### Controlling the band gap of Al3In2As5 (C2) through the biaxial strain in the (001) plane

To locate the biaxial strain in the (001) plane giving a band gap of 0.61 eV (within 0.03 eV) for Al3In2As5 (C2), a series of PBE calculations was run in the unnamed plane-wave code. The grid of settings comprised -2, -1, 0, +1 and +2 % only.

The first run, at +2 %, gave 0.55 eV.

Since the result from the extreme setting used first was too low, all remaining candidates lay on one side of it. The run with +1 % followed and yielded 0.69 eV.

The settings +1 % and +2 % are neighbours, and the target of 0.61 eV lay between their results. Neither result fell within the tolerance, so the search ended without a match. The closest was +2 % at 0.55 eV. A linear estimate between the two put the target near +1.6 %.